We searched for the pressure at which GaB3N4 (Imm2) had a mean nearest-neighbour distance of 1.4951 Å, allowing a deviation of 0.0005 Å. All runs used r2SCAN+D3(BJ) in VASP. We restricted ourselves to 0, 2, 4, 6 and 8 GPa, because no calculations could be carried out at any other setting.

Our first run was at 8 GPa. It gave 1.4904 Å.

We were too low at this stage. Since pressure usually brings the atoms closer together, we moved to 4 GPa, on the side that should correct this. That run gave 1.4952 Å.

The value lay within the tolerance, and the search was complete after two runs.